Let's find which share of P replaced by As brings the density of Al2GaP3 (Imm2) to 4.2 g/cm³, within 0.1 g/cm³. The calculations use MACE-MPA-0+D3(BJ) in MACE 0.3.16. Runs exist for 0, 33.3, 66.7 and 100 %. Those are the only settings we can pick from.

Our first setting is 66.7 %, and it gives 3.9 g/cm³. The result is too low. To find out which direction helps, we make a second run at 100 %, which comes out at 4.2 g/cm³. This result is within the tolerance, which ends the search.